We want to find the strain along [001] under uniaxial stress at which MnCo4Ni3 (P-4m2) has a transverse strain of -0.33 %, to within 0.07 %. The calculations use MEAM in LAMMPS 22 Jul 2025. In this set of calculations, runs are possible at -2, -1, +1 and +2 % and nowhere in between.

A first run at +2 % comes out at -0.70 %. So far the result is too low. We know that a crystal that is stretched in one direction usually shrinks across it. That points us to -1 %, and this run gives 0.36 %. A linear estimate from the last two points puts the target near +1.0 %, so we run at +1 %, the closest setting, and get -0.36 %. That meets the target, so we stop after three runs.

For reference, every run from this section is collected in the following table, from first to last.

| strain (%) | transverse strain (%) |
|---|---|
| 2 | -0.70 |
| -1 | 0.36 |
| 1 | -0.36 |